Calculations with PBE in GPAW are used to find out at which strain along [010] under uniaxial stress the mean nearest-neighbour distance of ZrTi3Si4 (Pm) equals 2.5012 Å, to within 0.0010 Å. Only the settings -3, -2, -1 and 0 % can be computed.

The first run, at 0 %, gives 2.5196 Å.

Because stretching a crystal usually moves its atoms apart, and the value so far is too high, the workflow moves to -2 %. This run gives 2.5042 Å.

The direction was right, and the next run goes further along it, to -3 %. The result there is 2.4972 Å.

Since -3 % and -2 % are neighbours among the available settings and their results bracket 2.5012 Å without either being within the tolerance, no setting satisfies the search. The best available is -2 %, at 2.5042 Å. Linear interpolation gives about -2.4 % for the target.